To find the crystal among 11 crystals that contain titanium whose maximum zone-centre phonon frequency without LO shift is 349.37 cm⁻¹, within 10.00 cm⁻¹, the candidates were calculated one by one with UPET at the PET-OMat-S level.

The table below gives the volume per atom for each candidate, taken from earlier calculations.

```
candidate           volume per atom (Å³)
Li3TiAl2O6 (C2/m)                   8.78
TiWC2 (P-6m2)                      12.06
TiB2 (P6/mmm)                       8.57
KTi2FeO6 (P4/mmm)                  11.76
Ti2NbNiSi8 (Pmm2)                  14.18
HfTi2VSi4 (Pmmm)                   15.02
HfTi2VSi4 (Pmm2)                   15.26
TiAlCoW (Pmmm)                     14.21
Sr2TiMnO6 (P4/mmm)                 11.95
Zr4TiN5 (R-3m)                     11.64
Ti5Al10Mo (P4mm)                   15.84
```

Since earlier results for crystals that contain titanium show that a larger volume per atom generally comes with a lower maximum zone-centre phonon frequency without LO shift, this was used as a guide in the search.

I started with Ti2NbNiSi8, and its maximum zone-centre phonon frequency without LO shift comes out as 440.26 cm⁻¹. As this is too high, a crystal with a larger volume per atom was needed, so HfTi2VSi4 (Pmm2) (volume per atom of 15.26 Å³) came next and gave 402.29 cm⁻¹. The value is above the target, so the search moves to a candidate with a larger volume per atom. This is Ti5Al10Mo, whose volume per atom is 15.84 Å³, and it gives 343.44 cm⁻¹. This is close enough to the target of 349.37 cm⁻¹, so this crystal is the one that was sought, found after three runs.